The search concerns 9 crystals that contain tellurium, of which one with an effective electron mass of 0.075 mₑ (within 0.010 mₑ) is wanted. Each effective electron mass is calculated separately with LDA in Quantum ESPRESSO 7.5. The geometries were taken from an earlier relaxation with PBEsol.

The band gap of each candidate is known from earlier calculations and is listed below.

```
candidate    structure  band gap (eV)
Zn4Te3Se            Pm            0.7
ZnCd3Te4         P-43m            0.6
KLiTe           P4/nmm            2.3
BeTeO4             I-4            2.7
MgTe          wurtzite            2.3
BaTe         rock salt            1.4
KNaTe           P4/nmm            1.8
CdTe       zinc blende            0.5
Zn3Te2Se         I-4m2            0.9
```

The choice is guided by earlier results for crystals that contain tellurium, in which those with a larger band gap mostly have a larger effective electron mass. BaTe is calculated first and yields 0.348 mₑ. As the value is too high, CdTe is calculated next, its band gap being smaller at 0.5 eV. The result is 0.042 mₑ. From a linear estimate through the last two results, the target corresponds to a band gap of about 0.6 eV. The closest remaining candidate is ZnCd3Te4, with 0.6 eV, which yields 0.050 mₑ. The result falls short of the target, and a candidate with a larger band gap is therefore chosen, namely Zn4Te3Se (0.7 eV). It yields 0.084 mₑ. The target is met by this crystal, so no further candidates are examined.